This brief seeks the biaxial strain in the (100) plane that brings the in-plane stress of Fe2CoNi2Pt5 (P4mm) to 3.8 GPa within 0.4 GPa, using PBE in VASP. Runs can be performed only at -1, -0.5, +0.5 and +1 %.

First run: 2.0 GPa at +0.5 %. With the result too low and given that more stretching needs more tensile stress, the search moves to +1 %: 3.9 GPa. This is within the tolerance, so the search ends.